For Sr2LaRuO6 (R-3), we search for the biaxial strain in the (11-20) plane that yields a volume per atom of 14.837 Å³, allowing a deviation of 0.050 Å³. Each trial is a calculation with MACE-MPA-0 in MACE. In answering it, we can draw only on calculations at -3, -1.5, 0, +1.5 and +3 %, the settings at which runs are possible.

The search opens with a run at +1.5 %, and the result is 15.371 Å³.

The result up to this point is too high. It is known that stretching a crystal usually gives it more volume, so the setting has to be shifted accordingly, and with -1.5 % the calculation gives 14.859 Å³.

Since this is within the tolerance, no further runs are needed, and the search ends after two runs.